To find the share of Sn replaced by Ti that brings the mean nearest-neighbour distance of SnO2 (I4_1/amd) to 1.961 Å (within 0.001 Å), I ran a series of MACE-MPA-0 calculations in MACE 0.3.16. The only settings I can do runs at are 0, 25, 50, 75 and 100 %.

My first run was at 50 %, which gives 2.002 Å. That is too high, and one run doesn't tell me which way to go, so I made a second run at 100 %. It gives 1.958 Å. Because 50 % and 100 % enclose the target, I went to 75 %, which lies between them. The result is 1.961 Å. That is within the tolerance, so I stopped there.

I've put every run from above into the table below, in chronological order.

| share replaced (%) | mean nearest-neighbour distance (Å) |
|---|---|
| 50 | 2.002 |
| 100 | 1.958 |
| 75 | 1.961 |